The aim is the biaxial strain in the (100) plane that brings the volume per atom of Ti2N (I4_1/amd) to 12.552 Å³ within 0.030 Å³. The calculations use SOGGA11 in VASP. Calculations are available only at -3, -2, -1 and 0 %.

The calculation at 0 %, the starting point, gives 12.899 Å³. It is known that stretching a crystal usually gives it more volume. As the result was too high, the search moved to -1 % and obtained 12.714 Å³. Drawing a straight line through the last two results gives about -1.9 % for the target. At -2 %, the nearest setting available, the result is 12.537 Å³. With this, the search for 12.552 Å³ is complete after three runs.